To find the biaxial strain in its plane at which LiBiCl4 (single layer) has a band gap of 2.929 eV, within 0.006 eV, a series of PBE calculations was run in Quantum ESPRESSO. Runs can be performed at -1.5, -0.75, 0, +0.75 and +1.5 %, and at no settings in between.

At 0 %, the first calculation gives a value of 2.895 eV. The value is below the target. Since one run alone does not indicate the direction, a second calculation follows at -1.5 %, yielding 2.964 eV.

From the last two runs, a linear estimate puts the target at about -0.74 %. The closest setting available is -0.75 %, and there the result is 2.929 eV. This meets the target of 2.929 eV within the tolerance, so the search stops after three runs.